We sought the share of Al replaced by Sc at which the volume per atom of AlN (wurtzite) reaches 11.647 Å³, within 0.090 Å³, using PET-OMAD-S calculations in UPET 0.3.1. Only the settings 0, 33.3, 50, 83.3 and 100 % are accessible in the present set of runs.

A first calculation at 33.3 % results in 11.484 Å³. This is too low. Since one run does not show which direction to take, a second run was made at 83.3 %, giving 12.612 Å³.

Bracketed between 33.3 % and 83.3 %, the target was approached with a run at 50 %, which gives 11.699 Å³. The result agrees with the target of 11.647 Å³ within the tolerance, so the search stopped here.